Thickness of a hydrogen-capped film with (10-11) faces and the minimum direct gap of C (P6_3/mmc): locating a target value

We want the minimum direct gap of C (P6_3/mmc) to be 8.02 eV, within 0.06 eV. The question is which thickness of a hydrogen-capped film with (10-11) faces gives this. Calculations with non-SCC DFTB+LJ in DFTB+ answer it. A calculation is possible at 4.8, 8.7, 12.5 and 16.4 Å, but at no other setting.

First, a run at 16.4 Å. This gives 7.63 eV. The first run used a setting at one end of the range, and its value is too low. Only settings on one side remain. The next run uses 8.7 Å. It gives 8.04 eV. This is within the tolerance, so the search ends.